CsSnI3 (cubic perovskite): which share of I replaced by Br gives a density of 4.20 g/cm³, to within 0.01 g/cm³? Calculations with PET-OMat-S in UPET should answer this. We are restricted to 0, 33.3, 66.7 and 100 %. Any other setting cannot be run.

Began at 100 % and got 3.97 g/cm³.

A value below the target at the end of the range leaves only one direction open. The run with 66.7 % comes next and gives 4.06 g/cm³.

Drawing a straight line through the last two points puts the target near 15 %. The closest setting on offer is 0 %. Result: 4.20 g/cm³.

That meets the target of 4.20 g/cm³ within tolerance. No further runs needed.